Sought is the thickness of a film with (100) faces at which Al2B3As5 (C2) has a band gap of 1.05 eV (within 0.02 eV). Calculations with r2SCAN in GPAW are used for this. No settings other than 4.1, 8.2, 12.4 and 16.5 Å are accessible for the runs.

The first run is made at 8.2 Å, and 0.88 eV is obtained.

The value is too low. Since the direction is not yet known, 4.1 Å is tried next, and 0.48 eV is obtained.

Since the last step was in the wrong direction, the next run is made at 12.4 Å, where 1.05 eV is found.

1.05 eV at 12.4 Å is within the tolerance, so the target is met.